# Finding the pressure that gives SrHfTi2O6 (P4/mmm) a target volume per atom

For SrHfTi2O6 (P4/mmm), I searched for the pressure that brings the volume per atom to 11.097 Å³ ± 0.020 Å³. All runs used PBEsol in Quantum ESPRESSO. Calculations can be carried out at 0, 2, 4 and 6 GPa and at no other setting.

Starting point: 0 GPa, result 11.327 Å³. At this point the result is too high. I know that pressure lowers the volume per atom, so the next setting to try is 2 GPa. It gave 11.214 Å³.

A straight line through the last two runs reaches the target at about 4.1 GPa. The nearest available setting is 4 GPa, which gave 11.107 Å³. The result lies within the tolerance of the target, so no further runs are needed.